**Screening crystals of space group R32 by volume per atom**

The question is which of 15 crystals of space group R32 has a volume per atom of 29.8 Å³, within 1.0 Å³. The volume per atom is calculated with PBE in the unnamed plane-wave code, one candidate at a time. For every candidate, the mean atomic mass is known in advance:

```
candidate  mean atomic mass (u)
In                        114.8
Ca3MgN2                    28.8
Ca3ScN2                    32.2
Ti3S2                      41.5
Be                          9.0
Bi4Te                     192.7
SiO2                       20.0
Zr5Si                      80.7
P                          31.0
Cd3O                       88.3
AuB3                       57.4
Sn3S5                      64.6
Sb                        121.8
Zr2S3                      55.7
V3Al13                     31.5
```

Earlier results for crystals of space group R32 show that those with a higher mean atomic mass mostly have a larger volume per atom. I used this to choose the candidates.

I started with P. Its volume per atom comes out as 18.2 Å³. Since the value is too low, the next choice is Cd3O, whose mean atomic mass is higher at 88.3 u. The result is 19.6 Å³. That is too low, so the next candidate has a higher mean atomic mass: Sb, at 121.8 u. It gives 34.4 Å³. A linear estimate through the last two results puts the mean atomic mass at about 111.4 u. The nearest remaining crystal, In at 114.8 u, gives 30.0 Å³. So this crystal is the one that was wanted, and no further candidates need to be checked.